## Workflow record: band gap of WMo3Te8 (Imm2) controlled by pressure

This search looked for the pressure that brought the band gap of WMo3Te8 (Imm2) to 0.589 eV, with a tolerance of 0.020 eV, using r2SCAN+rVV10 in VASP. Runs were possible only at the following settings: 0, 1.5, 3, 4.5 and 6 GPa.

A first calculation was made at 1.5 GPa. The result was 0.782 eV. The value was above the target. Since one run gave no direction, a second run followed at 4.5 GPa, giving 0.635 eV. A straight line through the last two runs reached the target at about 5.4 GPa. The nearest setting available was 6 GPa, which gave 0.578 eV. The tolerance was met at this point, and the search ended.